We screen 10 crystals that contain niobium for an elastic constant C11 of 388.0 GPa, within 10.0 GPa, calculating one candidate after another with PET-OMat-S in UPET 0.3.1.

The formation energy of each candidate is known from earlier calculations:

```
candidate    structure  formation energy (eV/atom)
NbAl            P4/mmm                     -0.2921
Nb2RuC        P6_3/mmc                     -0.3156
Ta2NbCN2          P3m1                     -0.9200
NbIr3       Cu3Au type                     -0.5894
HfTa2Nb2N5         R3m                     -1.0965
ZrTiNbN3          P3m1                     -1.4931
NbMnBi2          P-3m1                      0.3464
NbSiCN             R3m                     -0.2024
NbCu         CsCl type                      0.2032
NbMnFe4          P-6m2                     -0.0186
```

For crystals that contain niobium, earlier results show that a higher formation energy mostly goes with a lower elastic constant C11, and the choice of candidates follows this. The search begins with NbIr3, at 475.1 GPa. Too high, so we move to a higher formation energy: NbAl, with -0.2921 eV/atom, gives 300.9 GPa. By a straight line through the two latest results, the target lies near a formation energy of -0.4408 eV/atom. Nb2RuC, at -0.3156 eV/atom, is nearest and gives 379.6 GPa. This crystal satisfies the target within tolerance and is the one sought.